Finding the pressure that gives BaSrZrHfO6 (Pmmm) the wanted minimum direct gap

At which pressure does the minimum direct gap of BaSrZrHfO6 (Pmmm) reach 3.50 eV, within 0.01 eV? We answer this with PBEsol calculations in the unnamed code. The workflow accepts only 0, 2.5, 5, 7.5 and 10 GPa as settings, so the answer has to come from this list.

The first run, at 0 GPa, gives 3.47 eV. Our first run sits at an extreme setting, and its value comes out too low. Only settings on one side remain, so we try 5 GPa next, which gives 3.53 eV. Fitting a straight line to the last two runs puts the target near 2.5 GPa. We take 2.5 GPa, the closest setting, which yields 3.50 eV. With this result inside the tolerance, the search is complete.